Adjusting the electronic permittivity of NaNO2 (Imm2) by varying the share of Na replaced by Li

A search was made for the share of Na replaced by Li at which the electronic permittivity of NaNO2 (Imm2) equals 2.83 to within 0.03, using PBEsol as implemented in VASP. Calculations are available only at 0, 33.3, 66.7 and 100 %, so the search is confined to these settings.

Starting at 66.7 %, the calculation gives 2.59.

The value is too low, but the direction of the required change is not yet known. A calculation at 0 % gives 2.28.

The value moved away from the target, and the search therefore turns to 100 %, on the opposite side, yielding 2.82.

This is close enough to the target of 2.83, and the search ended after three runs.